In this exercise, the share of Sb replaced by As is varied until the mean nearest-neighbour distance of TiCoSb (half-Heusler) equals 2.432 Å within 0.006 Å. The values are calculated with PBE using the unnamed plane-wave code. The admissible settings for a run are 0, 25, 50, 75 and 100 %. No other values can be treated.

A first calculation at 50 % gives a value of 2.482 Å. Because the value is too high and its dependence on the setting is not yet known, a second run follows at 75 %. It gives 2.445 Å.

The change was in the right sense but too small. The next run is therefore made further on, at 100 %, and gives 2.428 Å. The result is within the tolerance, so the target of 2.432 Å is met and no further runs are needed.

We now collect the runs described above in a single table, keeping the order in which they were made.

| share replaced (%) | mean nearest-neighbour distance (Å) |
|---|---|
| 50 | 2.482 |
| 75 | 2.445 |
| 100 | 2.428 |